Here, 10 crystals of space group Pm are candidates for a maximum zone-centre phonon frequency without LO shift of 485 cm⁻¹, with a tolerance of 30 cm⁻¹. Their maximum zone-centre phonon frequencies without LO shift are calculated singly with MACE-MPA-0+D3(BJ), run in MACE 0.3.16, until one fits.

Earlier calculations provide the volume per atom of each candidate, as listed below.

\begin{tabular}{lr}
\hline
candidate & volume per atom (Å³) \\
\hline
Zn5Hg3O8 & 14.067 \\
MgCdSn2O4 & 16.255 \\
Hf2TiPb3O9 & 13.872 \\
LiScNbAlO6 & 12.345 \\
Bi5Sb3Se12 & 27.704 \\
Si3Pb3N8 & 13.750 \\
TiSn2Pb3O9 & 13.572 \\
In3SbAs2 & 30.626 \\
MgZn2CdSe4 & 25.075 \\
Al2Ga6P7N & 18.948 \\
\hline
\end{tabular}

Earlier results for crystals of space group Pm show that those with a larger volume per atom mostly have a lower maximum zone-centre phonon frequency without LO shift, and this guides the choice among the candidates.

The first candidate is MgCdSn2O4, whose maximum zone-centre phonon frequency without LO shift comes out as 564 cm⁻¹.

Since the value is too high, the next candidate should have a larger volume per atom. Al2Ga6P7N, with 18.948 Å³, gives 486 cm⁻¹.

This crystal is therefore the one sought, and the search ends here.